The task was to find a crystal with a volume per atom of 13.07 Å³, within 1.00 Å³, among 10 crystals that contain barium. Calculations used PET-MAD-S 1.6 in UPET 0.3.1, one crystal after another.

We already had the mean atomic mass of all candidates. Here it is.

| candidate | mean atomic mass (u) |
|---|---|
| BaCaCl2F2 (R-3m) | 47.7 |
| Ba2TiSnO6 (Amm2) | 53.7 |
| Ba3Sn2 (P4_32_12) | 129.9 |
| BaTiS4 (C2/c) | 52.2 |
| BaTiO3 (cubic perovskite) | 46.6 |
| BaPH (R3m) | 56.4 |
| BaHgBi (P-6m2) | 182.3 |
| Ba3Zr2Te7 (I4/mmm) | 124.0 |
| BaPtSn (P2_13) | 150.4 |
| Ba2MgInSiGe (Cm) | 85.8 |

Among crystals that contain barium, a higher mean atomic mass had mostly gone with a larger volume per atom in earlier results. We used this to choose. First came BaCaCl2F2. Its volume per atom was 23.74 Å³. This was too high. We picked BaTiO3, with a lower mean atomic mass of 46.6 u. The result was 12.74 Å³. This was the crystal we were looking for. The search stopped.